At which pressure does MgSnTe2 (P-6m2) reach a lattice parameter a of 4.27 Å, within 0.01 Å? rev-vdW-DF2 calculations in VASP 6.6.1 answer this. Runs can be made at 0, 1, 2 and 4 GPa only.

A first run at 0 GPa yields 4.53 Å. The value is too high. Since pressure usually shortens the lattice parameters, the next setting is 2 GPa, which gives 4.42 Å. A linear estimate puts the target at about 4.7 GPa, so 4 GPa is next and gives 4.28 Å. This is within the tolerance of the target, so the search ends.